ZrO2 (fluorite): maximum zone-centre phonon frequency without LO shift against pressure

Which pressure gives ZrO2 (fluorite) a maximum zone-centre phonon frequency without LO shift of 578.96 cm⁻¹, within 1.00 cm⁻¹? This is found by calculation, with PBEsol in VASP. No setting other than 0, 2, 4 and 6 GPa can be run.

A first run is made at 0 GPa. It gives 565.96 cm⁻¹. Since the first run sat at the edge of the available settings and its value was too low, the remaining settings all lie on one side. Of these, 2 GPa is tried next and gives 572.67 cm⁻¹.

Drawing a straight line through the last two results puts the target near 3.9 GPa. At 4 GPa, the nearest available, the value is 579.25 cm⁻¹. This is close enough, and the search ends.